### Finding a chosen band gap in one of the crystals that contain gallium

Which of 11 crystals that contain gallium has a band gap of 1.6 eV, within 0.1 eV? The band gap is calculated for one candidate at a time, with PBE in PySCF 2.15.1. Structures come from an earlier relaxation with LDA. The mean atomic mass is already known for every candidate:

```
candidate  structure  mean atomic mass (u)
AlGa2P3         P3m1                    43
GaAlSb2         P3m1                    85
GaInN2          P3m1                    53
GaInP2          P3m1                    62
GaInSb2         P3m1                   107
Ga3InN4        Pm-3m                    48
Ga2O3          P-3m1                    37
AlGaIn6N8       P3m1                    56
Ga3SbP2         P3m1                    65
RbGaCuAs2      P-4m2                    74
GaInAs2         P3m1                    84
```

Guide for this search: among crystals that contain gallium, those with a higher mean atomic mass mostly have a smaller band gap. This comes from earlier results.

First: GaInAs2. Result: 0.0 eV. The value is too low, so the search moves to a lower mean atomic mass. AlGa2P3 has 43 u, and its result is 1.6 eV. This crystal fits. The search is complete after two runs.